The question is at which pressure the lattice parameter c of CaCu2Si2 (I4/mmm) reaches 9.64 Å, within 0.01 Å. Calculations with LDA in Quantum ESPRESSO 7.5 answer it. The calculations cover only the settings 0, 2, 4, 6 and 8 GPa.

The first run, at 0 GPa, gives 9.69 Å. The next run uses 4 GPa and gives 9.61 Å. This choice follows from the last result, which was too high, and from the fact that pressure usually shortens the lattice parameters. A straight line through the last two runs reaches the target at about 2.5 GPa. The nearest setting available is 2 GPa. It gives 9.64 Å. This lies close enough to the target of 9.64 Å. The search stops after three runs.

All runs described above are collected in the following table. They appear in the order of calculation.

```
pressure (GPa)  c (Å)
0                9.69
4                9.61
2                9.64
```